We have been working through 14 crystals of space group P-3m1 to find one with a density of 7.0 g/cm³, within 0.3 g/cm³, by calculating the density of each candidate in turn with PBE in SIESTA 5.4.2.

The following table lists the candidates together with their mean atomic mass, known in advance.

```
candidate  mean atomic mass (u)
NaLiNi4O6                 30.06
LiCrS2                    30.76
ScGaCu2O4                 38.22
HfRu2N3                   70.44
Mg3As2                    44.55
Cs4AuRhC4                 87.96
Ag2PtF6                   58.31
BaAg2O2                   77.01
LiAl2Cu                   31.11
CdPb2Te3                 151.60
Ta2NbN3                   82.80
BaAg2S2                   83.44
Co2NiSi3                  43.47
BaAg2Se2                 102.20
```

Within crystals of space group P-3m1, earlier results show the mean atomic mass and the density rising together for the most part, with a higher mean atomic mass mostly meaning a higher density, and this informed the order of the search.

We began with Ta2NbN3 and obtained a density of 12.5 g/cm³.

The result was too high. We therefore chose a candidate with a lower mean atomic mass, NaLiNi4O6 with 30.06 u, and obtained 5.3 g/cm³.

The last two results, joined by a straight line, suggest a mean atomic mass of about 42.51 u. The nearest remaining candidate is Co2NiSi3 (43.47 u), for which we found 6.6 g/cm³.

A linear estimate from the latest two points places the target at a mean atomic mass of about 47.60 u, and Mg3As2, whose mean atomic mass of 44.55 u is closest among those left, gave 3.4 g/cm³.

Contrary to the trend we had relied on, Mg3As2 moved the result away from the target, which tells us that more than the mean atomic mass is at work. We went on with the search. With the value below the target, we moved to HfRu2N3, whose mean atomic mass of 70.44 u is higher, and found 11.2 g/cm³.

A straight line through the last two results puts the target at a mean atomic mass of about 56.50 u. Of the remaining candidates, Ag2PtF6 comes nearest with 58.31 u, and it gave 6.9 g/cm³.

This is the crystal that was sought, so the search ended here after six runs.